Target: a transverse speed of sound of 3.599 km/s, within 0.080 km/s, among 13 crystals that contain nitrogen. Candidates are calculated one at a time with PBE in VASP 6.6.1. The mean atomic mass of each candidate is already known:

```
candidate,structure,mean atomic mass (u)
YInN2,I4_1/amd,58
V4CN3,Cmmm,32
Sr2NF,R-3m,52
ZrVN2,P-6m2,43
ScAlN2,P3m1,25
Al2PN,P3m1,25
YSc2N3,I4/mmm,37
Nb2MoCN2,P-6m2,54
LaN,rock salt,76
YSc2InN4,P4/mmm,44
HfSiCN,P4/mmm,58
Al2InN3,Immm,35
YScAlInN4,P2/m,41
```

Among crystals that contain nitrogen, a higher mean atomic mass mostly goes with a lower transverse speed of sound, according to earlier results. The search uses this.

The first candidate is ZrVN2, with a transverse speed of sound of 4.384 km/s. Above target. YInN2, whose mean atomic mass is higher at 58 u, gives 3.620 km/s. This is the crystal that was sought. The search ends.